For CoNiMo2Si8 (P2/m), we look for the pressure that gives a lattice parameter c of 7.67 Å (within 0.01 Å). Calculations with PBE in VASP 6.6.1 will tell us. The available settings are 0, 4, 8 and 12 GPa. No values in between can be computed here.

We begin with a run at 12 GPa. It returns 7.54 Å. Physics tells us that pressure usually shortens the lattice parameters. The value is too low, so we step to 8 GPa. The result is 7.58 Å. A linear estimate gives about -1.0 GPa. We pick 0 GPa, the closest available setting. The run gives 7.67 Å. That is within the tolerance, so the search ends.